Sought here is the biaxial strain in the (110) plane at which CoSi2 (fluorite) attains a product of resistivity and mean free path of 9.278 ×10⁻¹⁶ Ω m², within 0.010 ×10⁻¹⁶ Ω m², as calculated with PBEsol in the unnamed code. Only the following settings are available for the runs: 0, +1, +2 and +3 %.

Starting at 0 %, the calculation yields 9.219 ×10⁻¹⁶ Ω m². Because the opening run already used the outermost setting and came out too low, the search could move in one direction only. The next run used +2 %, with the result 9.337 ×10⁻¹⁶ Ω m². From a linear estimate through the last two runs, the target lies at about +1.0 %. The closest setting, +1 %, gives 9.272 ×10⁻¹⁶ Ω m². Since the result falls within the tolerance of the target, the search ends.